Calculations with PBEsol in SIESTA are used to find, among 10 crystals of space group Cm, a crystal with a formation energy of -0.5597 eV/atom, within 0.0700 eV/atom. The candidates are treated one at a time. Earlier calculations provide the mean nearest-neighbour distance for every candidate. These values are collected below.

```
candidate    mean nearest-neighbour distance (Å)
Al4GaP5                                     2.38
AlGa3O6                                     1.85
In4Sb3P                                     2.70
HfNb5C5                                     2.14
Ni7PdSi8                                    2.29
YSc3InN5                                    2.23
Si3Ge3PbC                                   2.16
Al4GaAs5                                    2.47
Zn2Sn2Te3Se                                 2.77
Al4GaSb5                                    2.67
```

In selecting candidates, use is made of the observation, based on earlier results for crystals of space group Cm, that a larger mean nearest-neighbour distance is mostly associated with a higher formation energy.

The calculation for YSc3InN5, taken first, gives -1.7745 eV/atom.

This value is too low, so a crystal with a larger mean nearest-neighbour distance is considered next: In4Sb3P, whose mean nearest-neighbour distance is 2.70 Å. It gives -0.0882 eV/atom.

A linear estimate from the last two results puts the target near a mean nearest-neighbour distance of 2.57 Å. The closest remaining candidate is Al4GaAs5 (2.47 Å), which yields -0.4318 eV/atom.

Linear estimation from the two latest results indicates a mean nearest-neighbour distance of about 2.38 Å. Of those remaining, Al4GaP5 (2.38 Å) is the nearest, and it gives -0.5322 eV/atom.

As this value is within the tolerance of the target, the search is concluded, and this crystal is the one sought.